The question addressed is which strain along [001] under uniaxial stress brings the density of Nb3Au2 (I4/mmm) to 12.77 g/cm³, within 0.01 g/cm³. Answers are obtained from r2SCAN calculations carried out in VASP. Calculations are available only at the following settings: -3, -1.5, 0, +1.5 and +3 %.

A first calculation is made at +3 % and returns 12.52 g/cm³. The result up to this point is too low. Given that stretching a crystal usually lowers its density, the setting +1.5 % is examined next. It gives 12.58 g/cm³.

A linear estimate from the last two runs places the target near -3.2 %. The closest setting available is -3 %, which yields 12.77 g/cm³. This value satisfies the tolerance, and the search therefore ends.